We want to find the biaxial strain in the (110) plane at which AlRu (CsCl type) has a strain normal to the plane of 1.060 %, give or take 0.100 %. To find it, we run r2SCAN calculations in the unnamed code. The available settings are limited to -1.5, -0.75, +0.75 and +1.5 %.

We start at +0.75 % and get -0.523 %. Our current value is too low, and a crystal that is stretched in a plane usually gets thinner across it. The search therefore moves to -1.5 %, which gives 1.087 %. The result falls within the tolerance, so the search is finished after two runs. By interpolation between the runs, the setting for exactly 1.060 % is close to -1.462 %.